We want a crystal with a mean nearest-neighbour distance of 1.8958 Å, to within 0.0300 Å, from a list of 11 crystals that contain germanium. The calculations, with CHGNet 0.3.0 in the chgnet package, go one candidate at a time. We already know the mean atomic mass of all candidates. The table lists it.

\begin{tabular}{lr}
\hline
candidate & mean atomic mass (u) \\
\hline
SiGe3C4 (P-43m) & 36.75 \\
ScFeGe (P-62m) & 57.81 \\
Ge2TeS (Pm) & 76.23 \\
Si3Ge (P2\_1/m) & 39.22 \\
Si4Ge (R3m) & 36.99 \\
Ca2TiGeO6 (P4/mmm) & 29.66 \\
HfFeGe (P-62m) & 102.32 \\
SiGe (Imm2) & 50.36 \\
Si3GeO8 (R-3) & 23.74 \\
ZrSiGe2O8 (Pm) & 32.71 \\
Si5GeC6 (P3m1) & 23.76 \\
\hline
\end{tabular}

For crystals that contain germanium, earlier results suggest a useful rule: where the mean atomic mass is higher, the mean nearest-neighbour distance is mostly larger too. This helps decide which candidate to try. Starting with Ca2TiGeO6, we find a mean nearest-neighbour distance of 2.0548 Å. This is too high, so the next candidate should have a lower mean atomic mass: Si3GeO8, with 23.74 u. It gives 1.8215 Å. Joining the last two results with a straight line points to a mean atomic mass near 25.63 u. The closest remaining candidate is Si5GeC6, at 23.76 u, which yields 1.8973 Å. That result lies within the tolerance, which makes this crystal the one being sought. The search ends after three runs.